# Picking one of the crystals of space group Pmn2_1 by its minimum direct gap

Among 8 crystals of space group Pmn2_1, which one has a minimum direct gap close to 2.46 eV? We accept anything within 0.06 eV. Each run is an LAK calculation in VASP. One point on the geometry. The structures come from an earlier relaxation with PBE. The mean atomic mass is available for all candidates. Here are the values:

| candidate | mean atomic mass (u) |
|---|---|
| InAlN2 | 42.45 |
| TaNbSe5 | 95.53 |
| Cs2InAuCl6 | 79.03 |
| TaNbO5 | 50.55 |
| MgZnO2 | 30.42 |
| FeSbAs | 84.18 |
| NbVO5 | 31.98 |
| GeSnO4 | 42.56 |

Earlier results give us a hint for crystals of space group Pmn2_1. Those with a higher mean atomic mass mostly have a smaller minimum direct gap. We let this guide the choice.

The first candidate is FeSbAs. Its minimum direct gap comes out at 0.68 eV. Too low. We move to NbVO5, whose mean atomic mass is lower at 31.98 u. That gives 2.43 eV. The target of 2.46 eV is met by NbVO5, with 2.43 eV.